A search was made for the strain along [11-20] under uniaxial stress at which the mean nearest-neighbour distance of Si3N4 (P31c) equals 1.7352 Å to within 0.0004 Å, using PET-OMat-S as implemented in UPET. Calculations are available only at -2.4, -1.6, -0.8 and 0 %, so the search is confined to these settings.

The search begins at 0 %, where the value is 1.7403 Å.
Because stretching a crystal usually moves its atoms apart, a result that is too high points to the side of the range where -1.6 % lies, and the run at that setting gave 1.7353 Å.
That result falls within the tolerance, which brought the search to an end.